The question is at which pressure the band gap of SrTi2SnO6 (P4/mmm) reaches 2.551 eV, within 0.004 eV. Calculations with HSE06 in VASP 6.6.1 answer it. The structures used here come from an earlier relaxation with PBEsol. Runs are available only at the following settings: 0, 2, 4 and 8 GPa.

A first calculation at 4 GPa yields 2.510 eV. This is too low. One run does not show which way to go. A second run at 2 GPa gives 2.530 eV. The last two runs define a straight line. It meets the target at about -0.1 GPa. At 0 GPa, the nearest setting, the value is 2.551 eV. The result matches the target of 2.551 eV within the tolerance. The search stops after three runs.